This section asks which uniaxial strain along x gives PbO (P4/nmm) a pressure of 0.6 GPa, within 0.1 GPa, and answers it with PBE+D3(BJ) calculations in the unnamed code. Calculations can be done at -3, -2.4, -1.8, -1.2 and −0.6 % and at no other setting.

A first calculation at −2.4 % yields 1.2 GPa. It is known that stretching a crystal lowers the pressure in it. With the current value too high, the search continues at −1.8 %, which yields 0.9 GPa. A straight line through the last two runs reaches the target at about −1.20 %. The nearest setting available is −1.2 %, which gives 0.6 GPa. This agrees with 0.6 GPa to within the tolerance, and the search is complete.

Every run described above is included in the table below, which keeps the order in which the runs were made.

\begin{tabular}{lr}
\hline
strain (\%) & pressure (GPa) \\
\hline
-2.4 & 1.2 \\
-1.8 & 0.9 \\
-1.2 & 0.6 \\
\hline
\end{tabular}